Finding a specified elastic constant C33 among crystals of three elements

This protocol describes a search through 14 crystals of three elements for an elastic constant C33 of 214 GPa, within 10 GPa. The candidates are calculated one by one with the unnamed code at the PBE level.

Previous calculations provide the volume per atom of all candidates, and we summarise them in the table that follows.

\begin{tabular}{lr}
\hline
candidate & volume per atom (Å³) \\
\hline
Ba3Zr2O7 (I4/mmm) & 16.336 \\
SnSiO4 (P-42\_1m) & 10.182 \\
In3AsN2 (I-4m2) & 19.881 \\
Ge3TeS2 (P-3m1) & 22.310 \\
TiNbO4 (P-42\_1m) & 11.396 \\
ZnBe3O4 (I-42m) & 8.144 \\
Mn2NiO3 (P-3m1) & 10.246 \\
Mg2PbP2 (P-4m2) & 22.317 \\
InAg3O2 (R-3m) & 20.057 \\
GaInO3 (R3m) & 11.978 \\
Si4Ge5Pb (I-4m2) & 23.870 \\
AlInO3 (R3m) & 11.237 \\
V2In4O7 (P-3m1) & 18.366 \\
WSiAs (P4/nmm) & 15.683 \\
\hline
\end{tabular}

Previous results for crystals of three elements suggest a rule we can use here: a larger volume per atom mostly comes with a lower elastic constant C33. We pick candidates accordingly. We start with Ge3TeS2 and obtain an elastic constant C33 of 96 GPa. The result is below the target. We therefore choose a candidate with a smaller volume per atom, namely V2In4O7 (18.366 Å³), and obtain 51 GPa. Contrary to the rule of thumb, V2In4O7 took us further from the target. The volume per atom evidently does not decide everything, and the search goes on. We are below the target and go to a smaller volume per atom: the calculation for TiNbO4, with a volume per atom of 11.396 Å³, yields 375 GPa. Linear estimate from the last two points: a volume per atom of about 14.859 Å³. The closest remaining candidate is WSiAs, at 15.683 Å³, and it yields 273 GPa. The value exceeds the target. A candidate with a larger volume per atom is Ba3Zr2O7 (16.336 Å³), and its result is 205 GPa. The search is complete: this is the crystal we were after, found after five runs.